### Selecting from crystals that contain magnesium by band gap

The question is which of 13 crystals that contain magnesium reaches a band gap of 8.274 eV, within 0.200 eV. We answer it by calculating one candidate after the other with G0W0@PBE in VASP 6.6.1. We did not relax the structures with the same method: that step had already been done with PBE. The following table gives the mean atomic mass of all candidates, known before the search begins.

```
candidate           mean atomic mass (u)
SrMgTaAlO6 (F-43m)                  41.6
MgCd2SeS2 (P3m1)                    65.4
MgZnO2 (C2/m)                       30.4
Mg3TeSeS (P3m1)                     51.9
MgS (P6_3mc)                        28.2
MgCO3 (R-3c)                        16.9
MgScGaO4 (R3m)                      29.0
MgZn2SnO4 (P3m1)                    42.2
MgPbO3 (R3c)                        55.9
Mg3ZnO4 (P3m1)                      25.3
MgZnS2 (P-4m2)                      38.5
Mg2SiSnO6 (R3)                      29.1
MgSiP2 (I-42d)                      28.6
```

For crystals that contain magnesium, earlier results suggest that mean atomic mass and band gap mostly move in opposite directions. A candidate with a higher mean atomic mass is therefore likely to have a smaller band gap, and we choose accordingly. First we calculate MgScGaO4 and find 4.840 eV. The result is below the target. We therefore try Mg3ZnO4, with a lower mean atomic mass of 25.3 u, and obtain 3.864 eV. For Mg3ZnO4, the result went the wrong way despite the rule of thumb. Clearly the mean atomic mass does not decide everything, and the search goes on. Since we are below the target, we choose a crystal with a lower mean atomic mass. MgCO3, at 16.9 u, gives 8.262 eV. This is the crystal we were looking for, and the search ends here after three runs.